Searching crystals of four elements for a target band gap

Which of 13 crystals of four elements has a band gap of 4.08 eV, within 0.20 eV? The band gap is calculated with r2SCAN in GPAW 26.7.0 for one candidate at a time. The geometries had been optimized with PBEsol prior to the calculations reported here.

Each candidate's mean atomic mass is known in advance and appears in the following table.

```
candidate,structure,mean atomic mass (u)
GePbB2C,Ima2,62.69
Al2GaInSb4,P3m1,90.69
NiPd2PtGe2,P-6m2,101.98
TiCdSb2S6,R3,59.62
KLiTa2O6,R3,50.39
KNaTiO3,C2/c,26.33
Cs2KTeH,P4/mmm,86.71
HgPbTeS,R3m,141.86
Ba2YTaO6,Fm-3m,64.05
InBSbP,Pmm2,69.59
Mg4ZnCdAs4,Pm,57.47
LiTa2AgO6,R32,57.27
ZnCd3Se2S2,P3m1,78.08
```

For crystals of four elements, earlier results indicate that the mean atomic mass and the band gap mostly move in opposite directions: a higher mean atomic mass tends to accompany a smaller value of band gap. The choice of candidates follows this.

1. For LiTa2AgO6, the first candidate, the calculation gives 2.29 eV.
2. This result is too low, so the next candidate has a lower mean atomic mass: KNaTiO3, with 26.33 u. It gives 4.19 eV.

This is the crystal that was looked for, and the search ends.